In this example we search 11 sulfur-doped crystals for one with a maximum gap near the Fermi level of 1.993 eV, within 0.100 eV. Each candidate's maximum gap near the Fermi level is calculated in turn with HSE06 in the unnamed code. Earlier calculations give the change in volume per atom for every candidate, as shown here.

```
candidate   crystal structure                     defect  change in volume (%)
Mg2GaCuSe4              I-42m  S-doped, cell of 40 atoms                  -0.8
PbSe2                  I4/mcm  S-doped, cell of 24 atoms                  -0.8
Ba2SnO4                I4/mmm  S-doped, cell of 35 atoms                   4.3
Ba3SiO5                I4/mcm  S-doped, cell of 36 atoms                   4.5
MgCu2SiSe4             Pmn2_1  S-doped, cell of 32 atoms                  -1.0
AuO                    P2_1/c  S-doped, cell of 32 atoms                   2.3
Ca2PtO4                  Pbam  S-doped, cell of 28 atoms                   4.5
TiAl2O5                  Cmcm  S-doped, cell of 48 atoms                   4.6
AlAgO2                 Pna2_1  S-doped, cell of 32 atoms                   3.7
Ba2LaRuO6                 P-1  S-doped, cell of 40 atoms                   2.3
NbInO4                   P2/c  S-doped, cell of 24 atoms                   5.1
```

In earlier results for sulfur-doped crystals, the change in volume per atom and the maximum gap near the Fermi level mostly rise together, with a larger change in volume per atom going with a larger maximum gap near the Fermi level. This tells us which candidate to pick.

First, S-doped TiAl2O5: the calculation gives 3.859 eV. Too high. Following the rule of thumb, we move to a smaller change in volume per atom and try S-doped Ba2LaRuO6 (2.3 %), which gives 2.004 eV. This is close enough, so this crystal is our answer after two runs.